This section concerns the pressure needed for the volume per atom of GeN2 (Pa-3) to reach 8.391 Å³, within a tolerance of 0.030 Å³. I ran PBEsol calculations in the unnamed code at successive settings. Calculations can be carried out only at the following settings: 0, 5, 10, 15 and 20 GPa.

I began at 15 GPa and obtained 8.136 Å³.

The value obtained so far was too low. Since pressure lowers the volume per atom, I chose 5 GPa as the next setting, which gave 8.408 Å³.

With this value inside the tolerance, I stopped the search after two runs in total.

Interpolating between the runs, exactly 8.391 Å³ would be reached at about 5.62 GPa.